Which of the crystals that contain tin has the wanted band gap

The aim was to find, among 16 crystals that contain tin, one whose band gap is 0.844 eV to within 0.200 eV, calculating candidates one after another with HSE06 in VASP 6.6.1. The geometries used here come from earlier relaxations with r2SCAN. The mean atomic mass, already known for every candidate, is listed below.

```
candidate         structure  mean atomic mass (u)
MnAu2Sn             Heusler                   142
SnSeS            I2_12_12_1                    77
Si3Sn3P8                 Pm                    49
CdCu2SnTe4             Aem2                   109
ZrTiSnPb3O9              Pm                    68
Zn2SnPbSb2As2          Ama2                   106
Si3Sn                  P3m1                    51
SnS                    Cmcm                    75
Mg2TiSnO6                R3                    31
YAuSn          half-Heusler                   135
Zr3SnO8                Immm                    43
SrSn2PbO6             P-6m2                    63
Cd2SiSnAs4              I-4                    84
HfSnPb2O6              P4mm                    81
SnTe            zinc blende                   123
CuAgHgSnSe4            Ama2                   101
```

For crystals that contain tin, earlier results show a smaller band gap mostly where the mean atomic mass is higher, so this trend guides the search.

For ZrTiSnPb3O9, the first candidate, the band gap is 3.736 eV. This is too high, so we turned to a crystal with a higher mean atomic mass: CdCu2SnTe4, whose mean atomic mass is 109 u, gives 0.000 eV. Joining the last two results by a straight line suggests a mean atomic mass of roughly 100 u. The closest remaining candidate is CuAgHgSnSe4, at 101 u, which yields 0.000 eV. As this falls short of the target, we moved to Cd2SiSnAs4, a crystal with a lower mean atomic mass (84 u), which gives 0.880 eV. The result falls within the tolerance, so this is the crystal the search was looking for.